The task is to identify which of 12 crystals of space group Immm reaches a formation energy of -2.038 eV/atom within 0.080 eV/atom. Calculations with PBE+U in VASP treat one candidate at a time. Earlier calculations provide the volume per atom for all candidates. These values are collected below.

```
candidate    volume per atom (Å³)
Pr2GdGa12                   20.61
Gd6GaNi2                    25.57
SrGd2Pd6P6                  17.28
LaGdCu2Ge4                  19.72
Gd12AlGaCo4                 25.55
LaGd2Al4Au4                 22.15
Gd3Ga8IrRu2                 18.68
SmEu2Mg4Al7                 22.87
Mg2CoO3                      9.63
LuMn3Fe4O12                 10.55
Eu2Mn3O5                    14.02
NdEu2Cd11                   26.05
```

For crystals of space group Immm, earlier results indicate that the volume per atom and the formation energy mostly rise together: a larger volume per atom tends to accompany a higher formation energy. The choice of candidates follows this. First, SmEu2Mg4Al7 is calculated, giving a formation energy of -0.213 eV/atom. Because the result is too high, LuMn3Fe4O12 is calculated next. Its volume per atom of 10.55 Å³ is smaller, and it yields -2.061 eV/atom. The crystal therefore meets the requirement, and no further candidate is examined.